Searching among crystals that contain potassium for a set value of effective hole mass

The goal is to find, among 12 crystals that contain potassium, a crystal with an effective hole mass of 1.359 mₑ. A deviation of 0.100 mₑ is accepted. The effective hole mass of each candidate is computed separately with PBE in GPAW 26.7.0.

For each candidate, the minimum direct gap is already available from earlier calculations. These values are collected in the following table.

```
candidate         structure  minimum direct gap (eV)
KHfPBr2               P-6m2                      1.1
K3I2Br                P-3m1                      3.8
RbKSn2I6             P4/mmm                      0.4
K2AgSb                 Cmcm                      1.4
K2HCl                  R-3m                      4.2
KBe2BO3F2               R32                      6.1
K2Se5            P2_12_12_1                      1.1
K4I3Cl                Pm-3m                      4.1
KHfAsCl2              P-6m2                      1.0
KSnF3      cubic perovskite                      1.7
K2Pb2SbP               P3m1                      0.3
KZr2BiO6               Amm2                      3.9
```

For crystals that contain potassium, earlier results link the minimum direct gap and the effective hole mass. Where the minimum direct gap is larger, the effective hole mass is mostly larger. This guides the selection. We start with KHfPBr2. The calculation gives 1.206 mₑ. The target is higher than this result. A candidate with a larger minimum direct gap is therefore chosen. K2AgSb, at 1.4 eV, gives 1.326 mₑ. This crystal meets the requirement. The search ends after two runs.